# The share of S replaced by Te at which BaS (rock salt) reaches a desired volume per atom

This search asks which share of S replaced by Te gives BaS (rock salt) a volume per atom of 31.7 Å³, to within 0.5 Å³. Each step is a PBEsol calculation in VASP 6.6.1. We can compute the crystal only at 0, 25, 50, 75 and 100 %.

A first calculation at 50 % yields 37.2 Å³. Too high. To find the direction, we add a run at 25 % and obtain 34.5 Å³. The last step went the right way but not far enough, so we move on to 0 %. It gives 31.7 Å³. This result lies close enough to the target of 31.7 Å³, and the search ends after three runs.